Adjusting the pressure to obtain the required mean nearest-neighbour distance in Mg2FeH6 (Fm-3m)

The question addressed here is which pressure gives Mg2FeH6 (Fm-3m) a mean nearest-neighbour distance of 1.6903 Å, to within 0.0020 Å. Runs are carried out with PBEsol in Quantum ESPRESSO. The set of permitted settings is limited to 0, 5, 10 and 20 GPa, and any run must use one of these.

At 0 GPa, the starting point, the result is 1.7050 Å. The value so far is too high. Since pressure usually brings the atoms closer together, the next setting lies on the side this indicates, and 10 GPa gives 1.6773 Å.

On a linear estimate from the two most recent runs, the target lies near 5.3 GPa. A run at 5 GPa, the nearest available setting, gives 1.6900 Å. That lies within tolerance of the target of 1.6903 Å, and the search stops after three runs.